A search over the biaxial strain in the (001) plane for the mean nearest-neighbour distance of Cd3TeSeS (Imm2)

The target is a mean nearest-neighbour distance of 2.6671 Å for Cd3TeSeS (Imm2), with a tolerance of 0.0009 Å, and the setting to be varied is the biaxial strain in the (001) plane. The calculations are done with PBE in VASP. Only the settings -1, 0, +1 and +2 % are available for the runs.

The search begins at 0 %, where the result is 2.6727 Å. Stretching a crystal usually moves its atoms apart, as is known from physics. With the current value too high, this fixes the side on which the next setting lies, and -1 % was therefore run. Its result was 2.6667 Å. This is close enough to the target to end the search, which took two runs in total.